### Identifying, among crystals of space group P3m1 that contain sulfur, a crystal with the required mean nearest-neighbour distance

There are 13 crystals of space group P3m1 that contain sulfur to choose from, and the aim is a mean nearest-neighbour distance of 2.34 Å, within 0.01 Å. Each candidate's mean nearest-neighbour distance is computed separately at the PET-MAD-S 1.6+D3(BJ) level in UPET 0.3.1.

The mean atomic mass is already known for every candidate and is listed in the following table.

```
candidate	mean atomic mass (u)
MgZnHg2S4	77.4
W4Se3S5	94.4
Li3LaCS	34.0
TiSn3Se6S2	78.5
Al2SeS	41.2
Zn3CdS4	54.6
In2SeS	85.2
Mg2TeS	52.1
Ga2SeS	62.6
Mo4Se3S5	65.1
Hf2Se3S	104.3
In4TeSeS2	91.2
In4SeS3	79.3
```

In earlier results for crystals of space group P3m1 that contain sulfur, the mean atomic masses and mean nearest-neighbour distances have mostly risen together, a higher mean atomic mass usually meaning a larger mean nearest-neighbour distance. The selection follows this pattern.

For In4SeS3, the first crystal calculated, the mean nearest-neighbour distance is 2.55 Å.

This is too high, so a crystal with a lower mean atomic mass is taken next: Al2SeS, whose mean atomic mass is 41.2 u. It gives 2.38 Å.

The next candidate, Li3LaCS, has a lower mean atomic mass, namely 34.0 u, since the last result was too high. Its value is 2.35 Å.

The target of 2.34 Å is reached by Li3LaCS, at 2.35 Å, after three runs in all.